We want the share of B replaced by In at which BN (zinc blende) has a longitudinal speed of sound of 15.0 km/s, within 0.5 km/s. The calculations for this are done with PET-OMAD-S in UPET 0.3.1. For this question, the runs are limited to 0, 25, 50, 75 and 100 %. Other settings cannot be computed here.

The calculation at 25 % comes first and gives 9.5 km/s. That is too low, and one run alone does not tell us which way to go, so we make a second run at 75 %. It gives 6.4 km/s. Moving in this direction made things worse, so next we try 0 %, on the other side, and get 15.2 km/s. We have hit the target of 15.0 km/s closely enough, so no more runs are needed. In total the search took three runs. Between the runs, the value should pass 15.0 km/s at about 0.9 %, if we interpolate.